### Finding a crystal with a target defect formation energy among palladium vacancies

Among 10 palladium vacancies, I look for a defect formation energy of 0.8 eV within 0.1 eV. Each candidate is calculated in turn with r2SCAN in the unnamed code. Earlier calculations give the outward shift of the neighbours for each candidate, as summarised below.

```
candidate  crystal structure                                       defect  mean outward shift of neighbours (Å)
Pd5PtSi3                Amm2   Pd vacancy (site 1 of 3), cell of 35 atoms                                  -0.1
PdPt3Si4                  Pm                 Pd vacancy, cell of 31 atoms                                  -0.1
ScPd7As2              I4/mmm  Pd vacancy (10-fold site), cell of 29 atoms                                   0.0
ThPd3               P6_3/mmc   Pd vacancy (site 1 of 2), cell of 31 atoms                                   0.0
PdPt2                 I4/mmm                 Pd vacancy, cell of 26 atoms                                  -0.1
Pd2Si                   Pnma   Pd vacancy (4-fold site), cell of 23 atoms                                  -0.1
PdSe2                   Pa-3                 Pd vacancy, cell of 23 atoms                                   0.0
MnPd2                   Pnma   Pd vacancy (site 1 of 2), cell of 23 atoms                                   0.0
Hf2Pd           antifluorite                 Pd vacancy, cell of 23 atoms                                  -0.1
La3Pd4                   R-3   Pd vacancy (site 1 of 3), cell of 27 atoms                                   0.0
```

In earlier results for palladium vacancies, candidates with a larger outward shift of the neighbours mostly showed a lower defect formation energy. I choose the next candidate accordingly.

The Pd vacancy in Pd5PtSi3 is calculated first and gives 1.5 eV.

The result exceeds the target. I therefore choose the Pd vacancy in ScPd7As2, whose outward shift of the neighbours is larger at 0.0 Å, and obtain 0.7 eV.

The value agrees with 0.8 eV within the tolerance, so this crystal is the answer to the search.